### Target density within crystals that contain phosphorus

The question is which of 12 crystals that contain phosphorus has a density of 3.79 g/cm³, within 0.10 g/cm³. The density is calculated for one candidate at a time with PET-OMat-S in UPET. The candidates and their known mean atomic masses are listed below.

| candidate | mean atomic mass (u) |
|---|---|
| AlGaIn4P6 (Pm) | 61.8 |
| Al4GaP7N12 (P3m1) | 23.4 |
| AlIn2AsP2 (Imm2) | 65.6 |
| Al2GaIn3As3P3 (P31m) | 65.5 |
| Ga2In2AsP3 (Pmm2) | 67.1 |
| Al6GaBP8 (P1) | 30.6 |
| In6SbP5 (P3m1) | 80.5 |
| CaCdPCl (Pmm2) | 54.7 |
| TaNbAsP (Cm) | 94.9 |
| RuPbP2 (R3m) | 92.6 |
| AlGaIn2As2P2 (C2) | 67.3 |
| Al2Ga2SbAsP2 (P-4) | 56.5 |

Earlier results for crystals that contain phosphorus show a trend. Those with a higher mean atomic mass mostly have a higher density. This guides the choice of candidate.

The calculation for RuPbP2 comes first. Its density is 6.63 g/cm³. The target is lower. Hence CaCdPCl is tried, whose mean atomic mass is lower at 54.7 u. Its value is 3.74 g/cm³. This crystal is the one that was looked for.